We want the pressure at which Cu3Pt (Cu3Au type) has a lattice parameter a of 3.626 Å, to within 0.004 Å. To find it we run MEAM in LAMMPS 22 Jul 2025 at several settings. Runs are possible only at 0, 3, 6, 9 and 12 GPa.

Our first setting is 0 GPa. It gives 3.705 Å. Our last value was too high, and since pressure usually shortens the lattice parameters, we know where to look next. The run at 3 GPa gives 3.683 Å. From the last two runs, a straight line predicts the target at roughly 10.8 GPa. The nearest setting on offer is 12 GPa. It yields 3.627 Å. That is close enough to 3.626 Å to count, so the search ends after three runs.